**Finding the number of layers that gives MoTe2 (P6_3/mmc) the wanted minimum direct gap**

The question is at which number of layers the minimum direct gap of MoTe2 (P6_3/mmc) comes to 1.059 eV, within 0.004 eV. It is settled by rev-vdW-DF2 calculations run in VASP. Runs are possible only at 1, 2, 3 and 4 layers.

First run at 4 layers gives 1.048 eV.

The first run used an extreme setting and gave a value that is too low, so only settings on one side remain. Next is 3 layers, which gives 1.062 eV. This is within the tolerance, so the search ends.